**Finding the share of Zn replaced by In that gives MgZn2O3 (Cm) a target maximum gap near the Fermi level**

The maximum gap near the Fermi level of MgZn2O3 (Cm) depends on the share of Zn replaced by In, and the task is to find the setting at which it equals 1.11 eV within 0.07 eV. All calculations use PW91 in SIESTA. Before these calculations, the structures were relaxed with a different method, PBEsol. For this question, the available settings are 0, 8.33, 12.5 and 25 %. Runs at any setting in between cannot be made.

At 12.5 %, the first run gives a value of 1.26 eV.

With the value above the target and only one run available, it is not clear in which direction to proceed, so the setting is tried at 25 % as well. This gives 0.90 eV.

No available setting meets the target. The neighbouring settings 12.5 % and 25 % give results on either side of 1.11 eV, but both lie outside the tolerance. Of the two, 12.5 % comes closer, with 1.26 eV, and a linear interpolation between them places the target at about 17.7 %.